**Biaxial strain in the (0001) plane and the density of KCaCO3F (P-6m2)**

This search looked for the biaxial strain in the (0001) plane that brought the density of KCaCO3F (P-6m2) to 2.80 g/cm³, within 0.01 g/cm³, using PBEsol calculations in VASP. Runs were possible only at -3.6, -2.4, -1.2 and 0 %.

At 0 %, the first result was 2.65 g/cm³.

At this point the result was too low. It is known that stretching a crystal usually lowers its density, so the search moved to -2.4 %. This gave 2.75 g/cm³.

From the last two runs, a linear estimate placed the target near -3.6 %. The closest setting that could be used was -3.6 %, where the value was 2.80 g/cm³.

Since this lay within the tolerance, the search was complete.

The table below gives the full list of runs described above, ordered as they were made.

| strain (%) | density (g/cm³) |
|---|---|
| 0 | 2.65 |
| -2.4 | 2.75 |
| -3.6 | 2.80 |